This section determines the pressure at which GaB3P2N2 (Pmm2) attains a lattice parameter a of 3.0690 Å, with a tolerance of 0.0008 Å. All runs use rVV10 in the unnamed plane-wave code. Calculations can be run only at the settings 0, 2, 4 and 8 GPa.

The first run, at 0 GPa, gives 3.0747 Å. The current value is too high. Since pressure usually shortens the lattice parameters, the setting should move accordingly. The next run uses 4 GPa. Its value is 3.0653 Å. By a linear estimate, the target lies at about 2.4 GPa. The closest setting we can use is 2 GPa, which gives 3.0694 Å. The result falls within the tolerance around the target. The search is complete after three runs.